# ZnCdSe2 (P-4m2): adjusting biaxial strain in the (001) plane to reach a required volume per atom

At which biaxial strain in the (001) plane does the volume per atom of ZnCdSe2 (P-4m2) reach 27.24 Å³, within 0.03 Å³? This is answered by calculations with MACE-MPA-0 in MACE 0.3.16. The admissible settings are 0, +1, +2 and +3 %, and no values between them are computed.

Starting at 0 %, the calculation gives 26.81 Å³. The current value is too low, and stretching a crystal usually gives it more volume. Accordingly, +2 % is chosen next. It gives 27.16 Å³. The value moved toward the target without reaching it, so we continue to +3 %. The result is 27.30 Å³. Neither +2 % nor +3 % gives a result within the tolerance, although these neighbouring settings bracket the target of 27.24 Å³. Of the two, +3 % is closer, with 27.30 Å³. Interpolating linearly between them gives about +2.6 % for the target.